Using SevenNet-0 in SevenNet 0.13.0, I searched for the biaxial strain in the (001) plane at which BaSrRu2O6 (Imm2) has a density of 6.59 g/cm³, within 0.01 g/cm³. Only the settings -0.5, 0, +0.5 and +1 % are open to calculation here.

My first run was at 0 %, and the result is 6.66 g/cm³.

The current value is too high. From physics, stretching a crystal usually lowers its density. The next setting is therefore +0.5 %, and there the value is 6.62 g/cm³.

A straight line through the two latest runs points to about +0.88 %. The nearest available setting is +1 %, where I obtained 6.59 g/cm³.

The result meets the target of 6.59 g/cm³ within the tolerance, so the search ends after three runs.